The task is to find the pressure at which HfSnPb2O6 (I4mm) has a lattice parameter c of 8.24 Å, within 0.01 Å. I use SevenNet-0 in SevenNet 0.13.0 for the calculations. You can choose among 0, 2, 4 and 6 GPa, since these are the settings at which runs can be done.

At 0 GPa, the first result is 8.36 Å.
With the value too high, I look at what we know: pressure usually shortens the lattice parameters. This points me to 4 GPa, and that run gives 8.28 Å.
The linear estimate from the last two runs is about 6.0 GPa. I use 6 GPa, the nearest available setting, which gives 8.24 Å.
That is within the tolerance, which ends the search.

For reference, I collect every run from the steps above in the following table, in the order in which they were made.

```
pressure (GPa)  c (Å)
0                8.36
4                8.28
6                8.24
```